This section determines the share of Al replaced by Sc that brings the mean nearest-neighbour distance of AlN (P4_2/mnm) to 2.07 Å within 0.01 Å. The calculations use LDA in CP2K. The calculations cover only the settings 0, 25, 50, 75 and 100 %.

The first run, at 25 %, gives 1.88 Å. The result lies below the target. Since a single run does not show the direction, we try 50 % next and obtain 1.92 Å.

We continue in the same direction, since the last step does not go far enough, and run at 75 %. This gives 1.98 Å. The last change points the right way without reaching the target, so we push on to 100 %. There we find 2.07 Å. The result is close enough to the target of 2.07 Å, so no further run is needed.